# Finding the biaxial strain in the (0001) plane that gives NbWTeS3 (P3m1) its wanted density

This search targets a density of 6.933 g/cm³, within 0.020 g/cm³, for NbWTeS3 (P3m1). The variable is the biaxial strain in the (0001) plane, and PBE+D3(BJ) calculations in GPAW supply each value. We restrict the runs to -1.6, -0.8, 0, +0.8 and +1.6 %, and no intermediate settings are computed.

A first run at 0 % returns 7.139 g/cm³. The current result is too high, and stretching a crystal usually lowers its density. The next run therefore uses +0.8 % and yields 7.043 g/cm³. A linear estimate places the target at about +1.72 %. Taking the nearest available setting, +1.6 %, we obtain 6.947 g/cm³. This is within the tolerance of the target value, so the search ends.